This search looks for the pressure at which the band gap of NaLaTi2O6 (P4/mmm) comes to 3.760 eV, within 0.007 eV. Each run uses B3LYP in VASP. The structures used here were relaxed with r2SCAN before these calculations were made. Only the values 0, 2.5, 5, 7.5 and 10 GPa can be sampled in the calculations.

The starting point is 0 GPa. It gives 3.715 eV. Run one used the outermost setting, and the value came out too low. The remaining settings are all on one side. The search moved to 2.5 GPa. This run gave 3.755 eV. This result lies close enough to the target of 3.760 eV. The search stops after two runs.